## Finding the strain along [001] under uniaxial stress that gives YPt (Pnma) its target transverse strain

This memo tracks a search: for YPt (Pnma), what strain along [001] under uniaxial stress brings the transverse strain to -0.88 % within 0.09 %? Each run uses PET-MAD-S 1.6 in UPET. Keep in mind that the calculations can only be done at -2.4, -1.2, +1.2 and +2.4 %.

Our first run is at -1.2 %. It comes out at 0.45 %. So far the result is too high. We know that a crystal that is stretched in one direction usually shrinks across it, so that points to +1.2 % as the next setting. It gives -0.45 %. A straight line through the last two runs reaches the target at about +2.3 %. The nearest available setting is +2.4 %, which gives -0.88 %. That result is within the tolerance, which wraps up the search after three runs.